## Which of the crystals that contain oxygen has the wanted density

Aim: among 10 crystals that contain oxygen, find one with a density of 5.70 g/cm³, within 0.10 g/cm³. Candidates are calculated one by one with SevenNet-0+D3(BJ) in SevenNet.

The candidates, with their known mean atomic mass:

```
candidate   structure  mean atomic mass (u)
BaCaZrHfO6         Pm                 54.31
MgO          wurtzite                 20.15
KSrCO3F         P-6m2                 29.39
Ge3CO8             C2                 29.82
Al2SbAsO8        P222                 31.55
NaTa3O8          Pmmn                 57.82
Ba2ZrTiO6       Fm-3m                 50.97
Zn2SnO4         I-42d                 44.78
Ca3SiO           Imma                 32.86
ScGa2InO6          Cm                 39.52
```

In earlier results for crystals that contain oxygen, the density was mostly higher where the mean atomic mass was higher. This rule, limited to crystals that contain oxygen, informs the selection.

MgO is calculated first and gives 2.81 g/cm³. That is too low, so next comes a crystal with a higher mean atomic mass: ScGa2InO6, at 39.52 u. It gives 5.39 g/cm³. Joining the last two points with a straight line gives a mean atomic mass near 41.85 u. Zn2SnO4, with 44.78 u, is nearest among the rest and gives 6.03 g/cm³. The search ended without a match. The results so far and the rule guiding the search put the mean atomic mass of the wanted crystal between 39.52 u and 44.78 u. No untried candidate falls in that range. The closest result was that of ScGa2InO6, at 5.39 g/cm³.